# Which biaxial strain in its plane gives TiSnS4 (single layer) the wanted ionisation energy

Target: an ionisation energy of 6.52 eV ± 0.02 eV for TiSnS4 (single layer), by adjusting the biaxial strain in its plane. Calculations: PBE, VASP. Settings available for runs: 0, +1, +2 and +3 %. Intermediate values are not covered.

We start at 0 % and obtain 6.39 eV. +2 % is tried next and gives 6.55 eV. It was the only direction left, because the first run used an extreme setting and its value was too low. Between 0 % and +2 % lies the target, so we run at +1 %, which gives 6.47 eV. Between +1 % and +2 % there is no further setting, and the target 6.52 eV lies between their results. Neither is within the tolerance. The closest result is 6.55 eV, from +2 %. Interpolating linearly, the target would be met at about +1.6 %.